Which of the films with (11-20) faces meets the surface energy requirement

Out of 12 films with (11-20) faces, one with a surface energy of 0.46 J/m² is wanted, within 0.10 J/m². The surface energy of each candidate is calculated separately, with r2SCAN in the unnamed plane-wave code. The table below lists the mean nearest-neighbour distance of every candidate, taken from earlier calculations.

```
candidate,crystal structure,film,mean nearest-neighbour distance (Å)
Al2O3(11-20),R3m,7.5 Å,1.7870
Ga2CO(11-20),R3m,6.6 Å,1.9088
In4AsP3(11-20),P3m1,10.5 Å,2.5437
AlGaBAs3(11-20),P3m1,9.6 Å,2.2429
CuScO2(11-20),R-3m,9.6 Å,1.8720
TiTaC(11-20),P3m1,6.1 Å,2.0682
LaAlO3(11-20),R-3c,10.7 Å,1.9710
Si3C(11-20),R3m,8.2 Å,1.9886
MgCdS2(11-20),P3m1,8.1 Å,2.4215
Re3N(11-20),P-6m2,8.4 Å,2.1919
GaSb(11-20),wurtzite,6.4 Å,2.6382
ZrMoN2(11-20),P-6m2,7.4 Å,2.1048
```

In earlier results for films with (11-20) faces, the mean nearest-neighbour distance and the surface energy mostly move in opposite directions, so that a larger mean nearest-neighbour distance tends to mean a lower surface energy. The candidates are picked with this in mind.

1. We start with TiTaC(11-20), which gives 3.24 J/m².
2. Since the value is too high, the next choice is GaSb(11-20), with a larger mean nearest-neighbour distance of 2.6382 Å. The result is 0.51 J/m².

That value is close enough to 0.46 J/m², so this crystal is the one sought, found after two runs.